At which pressure does the lattice parameter a of SrRuO3 (Cmcm) come to 3.1295 Å, to within 0.0040 Å? This question is addressed through PBEsol calculations carried out in SIESTA. Only the settings 0, 5, 10 and 20 GPa are open to calculation in the present work.

The initial run was made at 5 GPa and produced 3.1878 Å. The value obtained so far is too high. Since pressure usually shortens the lattice parameters, the next run was made at 20 GPa, which gives 3.1319 Å. The search is therefore complete, having required two runs in total.